The pressure is sought at which ZrTiSi2 (Pmmm) has a lattice parameter c of 4.243 Å within 0.007 Å. Each run is a PBEsol calculation in VASP 6.6.1. Settings other than 0, 2, 4, 6 and 8 GPa are not available.

A first run at 0 GPa yields 4.355 Å.
Because pressure usually shortens the lattice parameters, a value that is too high calls for a move to 4 GPa. That setting gives 4.279 Å.
By a straight line through the last two results, the target lies at about 5.9 GPa. Run at the nearest setting, 6 GPa: 4.244 Å.
The target 4.243 Å is met within the tolerance, which ends the search after three runs.